At which biaxial strain in the (001) plane does the minimum direct gap of ScOF (P2_1/c) come to 4.700 eV, within 0.005 eV? We answer this with PBEsol calculations in Quantum ESPRESSO. Runs are available at -1, 0, +1 and +2 % and at no other setting.

The first run, at -1 %, gives 4.714 eV.

With the first run at an end setting already too high, the search continues in the one direction left open. It tries 0 % and obtains 4.691 eV. Between -1 % and 0 %, two adjacent settings, the result passes through 4.700 eV. Neither setting comes within the tolerance, and the search ends here. 0 % lies closest with 4.691 eV. A straight line through both results meets the target at about -0.4 %.